Calculations with PBE in CP2K determine the biaxial strain in the (010) plane at which the in-plane stress of TiWO5 (Pmn2_1) comes to 1.6 GPa, within 0.4 GPa. The available settings are limited to -1, -0.5, +0.5 and +1 %.

The run at −0.5 % comes first and gives −1.8 GPa.

So far the value was too low. The next setting, +0.5 %, lies on the side indicated by the fact that more stretching needs more tensile stress. Its result was 1.8 GPa.

The value is close enough to the target, so no further run is needed. The search took two runs.